The search concerns which of 11 single layers has an ionisation energy of 8.26 eV to within 0.06 eV. Candidates are evaluated one by one using rSCAN in VASP.

Earlier calculations provide the band gap of every candidate, and these values are collected below.

```
candidate    band gap (eV)
PtTe2                  0.8
ZrTe2                  0.8
AlP                    2.8
CuBr                   2.0
WSe2                   1.6
BiSb3Te3Se3            0.7
Cd2AsI                 0.6
InS                    2.3
SnSe2                  1.1
MoSe2                  1.5
ZnCl2                  5.4
```

Candidates are selected on the basis that, for single layers, earlier results mostly link a larger band gap with a higher ionisation energy. Calculation of the first candidate, PtTe2, gives 4.98 eV. The value falls short of the target, so a candidate with a larger band gap is chosen. For ZnCl2 (5.4 eV), 8.24 eV is obtained. With this value, the target of 8.26 eV is reached, and this crystal was taken as the answer after two runs.